A survey of crystals that contain boron in pursuit of a target minimum direct gap

Which of 8 crystals that contain boron has a minimum direct gap of 2.6 eV, within 0.1 eV? The minimum direct gap is calculated with WC in FLEUR, one candidate at a time. The crystal structures used here had previously been relaxed with HSE06. As a guide, the following table gives the mean atomic mass of each crystal, already known.

| candidate | mean atomic mass (u) |
|---|---|
| CuBSe2 (I-42d) | 58 |
| ScBN2 (R3m) | 21 |
| InBN2 (R3m) | 38 |
| AlAg2BSe4 (I-4) | 71 |
| AlBN2 (R3m) | 16 |
| AlAu2BSe4 (I-4) | 93 |
| Ga2BAs2P (Imm2) | 55 |
| GaBN2 (R3m) | 27 |

Earlier results for crystals that contain boron show that those with a higher mean atomic mass mostly have a smaller minimum direct gap, and this guides the choice among the candidates.

For AlAu2BSe4, the first crystal examined, the result is 0.2 eV. The result falls short of the target, and the search turns to a lower mean atomic mass. The choice is InBN2, at 38 u, which yields 0.9 eV. The last result lies below the target, which points to a crystal with a lower mean atomic mass. ScBN2, at 21 u, produces 2.6 eV. This crystal is therefore the one sought, and the search ends here.